The question is at which strain along [001] under uniaxial stress the density of HfO2 (P4_2/nmc) reaches 10.789 g/cm³, to within 0.020 g/cm³. We answer it by calculation with PBEsol in Quantum ESPRESSO 7.5. The calculations are limited to a fixed set of settings, namely -2, -1, 0, +1 and +2 %, and no values in between are available.

The first calculation is done at -2 %. It gives 10.861 g/cm³.

The value so far is too high. Since stretching a crystal usually lowers its density, the next setting should lie on the side this indicates, and so we take -1 %, which gives 10.777 g/cm³.

That lies within the tolerance of the target, so the search ends here.